This part concerns Cd2SeS (P3m1). Using Stillinger-Weber calculations in LAMMPS 22 Jul 2025, I search for the biaxial strain in the (0001) plane at which its strain normal to the plane is -0.56 %, give or take 0.05 %. I have set up calculations at -1, -0.5, +0.5 and +1 % only. Settings between these values are not possible.

My first calculation was at -0.5 %. The result is 0.27 %. The value so far was too high. Since a crystal that is stretched in a plane usually gets thinner across it, I moved to +1 %, on the side this points to, and obtained -0.54 %. This meets the target within the tolerance, so I concluded the search after two runs.